### Selection by density from crystals that contain hafnium

Which of 10 crystals that contain hafnium has a density of 12.06 g/cm³, within 0.20 g/cm³? Density is calculated for one candidate at a time with PBEsol in GPAW. The following table lists the known mean atomic mass of each candidate.

| candidate | structure | mean atomic mass (u) |
|---|---|---|
| HfTa3Si2Ge2 | Pm | 115 |
| HfWSi4 | P2/c | 79 |
| HfV4Si3 | I4/mcm | 58 |
| HfTaVC3 | Imm2 | 74 |
| HfSiGeN4 | I2_12_12_1 | 48 |
| Y2Hf2O7 | C2/m | 59 |
| ZrHf3C4 | Pm-3m | 84 |
| BaSrHf2O6 | R3m | 68 |
| ZrHfS4 | P2_1/c | 66 |
| Hf4NbCrN6 | P-3m1 | 79 |

In earlier results for crystals that contain hafnium, mean atomic mass and density mostly rise together: a higher mean atomic mass means a higher density. This informs which candidate is tried.

Candidate 1: ZrHfS4, result 5.10 g/cm³.

The result falls short of the target. The next choice, ZrHf3C4, has a higher mean atomic mass of 84 u and gives 11.29 g/cm³.

Too low. Next candidate with a higher mean atomic mass: HfTa3Si2Ge2 (115 u), result 11.88 g/cm³.

This crystal fits the search, which ends after three runs.